## Finding a chosen density of states near the Fermi level among crystals that contain oxygen

Question: which of 11 crystals that contain oxygen has a density of states near the Fermi level of 0.434 states/eV per atom, within 0.020 states/eV per atom? The density of states near the Fermi level is calculated for one candidate at a time, with WC in Elk. All calculations start from structures relaxed with PBEsol. Candidates with their known mean atomic mass:

```
candidate        mean atomic mass (u)
YO (rock salt)                   52.5
Hf2BO (R-3m)                     95.9
HfMoCO (P3m1)                    75.6
CuO (P4_2/mmc)                   39.8
CuO (rock salt)                  39.8
FeO (rock salt)                  35.9
LiNiSO (R3m)                     28.4
PrO (rock salt)                  78.5
AgO (P4_2/mmc)                   61.9
Hf2NO (R-3m)                     96.7
Hf2CO (R-3m)                     96.2
```

Choice of candidate uses a trend from earlier results: among crystals that contain oxygen, those with a higher mean atomic mass mostly have a lower density of states near the Fermi level.

For HfMoCO, taken first, the density of states near the Fermi level is 0.374 states/eV per atom.

The result lies below the target. The next candidate therefore has a lower mean atomic mass: AgO, at 61.9 u, which gives 0.440 states/eV per atom.

It meets the target of 0.434 states/eV per atom. This is the crystal sought.